Mean nearest-neighbour distance of TaS2 (single layer) as a function of biaxial strain in its plane

Goal: the biaxial strain in its plane where TaS2 (single layer)'s mean nearest-neighbour distance comes to 2.4569 Å, within 0.0010 Å. Calculations are done with PBEsol in VASP. The available settings are -1.5, -0.75, 0, +0.75 and +1.5 %, and no others.

At 0 %, the first run gives 2.4602 Å. The value so far is too high. We know that stretching a crystal usually moves its atoms apart. So the next setting is -0.75 %. It gives 2.4543 Å. Settings -0.75 % and 0 % are neighbours. The target 2.4569 Å lies between their results. Neither result is close enough. -0.75 % comes closest, with 2.4543 Å. On a straight line between the two, the target is reached at about -0.42 %.